## A crystal with a set formation energy, chosen from crystals of space group R-3m that contain phosphorus

One candidate at a time, r2SCAN calculations in the unnamed plane-wave code give the formation energy of 13 crystals of space group R-3m that contain phosphorus, with the aim of reaching 0.340 eV/atom within 0.070 eV/atom.

The candidates are listed below together with their known mean atomic masses.

```
candidate  mean atomic mass (u)
InP3                      51.94
Ta2BP                    100.92
LaY4P5                    64.94
Al2SbP                    51.67
In2AsP                    83.88
Sc2PSe                    49.96
Sr3P2O8                   34.83
SnP3                      52.91
Hg6As3P                  145.93
Al2BiP                    73.48
Al2AsP                    39.96
K4PI                      52.38
Hg2PBr                   128.01
```

The search is guided by earlier results for crystals of space group R-3m that contain phosphorus, in which those with a higher mean atomic mass mostly also have a higher formation energy.

The first candidate is Al2BiP, and its formation energy comes out as −0.062 eV/atom. This is too low, so a crystal with a higher mean atomic mass is next: In2AsP, whose mean atomic mass is 83.88 u. It gives −0.127 eV/atom. For In2AsP, the value moved away from the target. The mean atomic mass is evidently not the only factor, and the search continues. With the value too low, a candidate with a higher mean atomic mass follows. Ta2BP, whose mean atomic mass is 100.92 u, gives −0.711 eV/atom. Contrary to the rule of thumb, Ta2BP lies further from the target, which shows that the mean atomic mass alone does not decide the result. The search goes on. With the value too low, a candidate with a higher mean atomic mass follows. Hg2PBr, whose mean atomic mass is 128.01 u, gives −0.040 eV/atom. The last two results, joined by a straight line, point to a mean atomic mass of about 143.35 u. Running Hg6As3P (145.93 u), the nearest remaining, gives 0.361 eV/atom. This is the crystal sought, since its result meets the target of 0.340 eV/atom.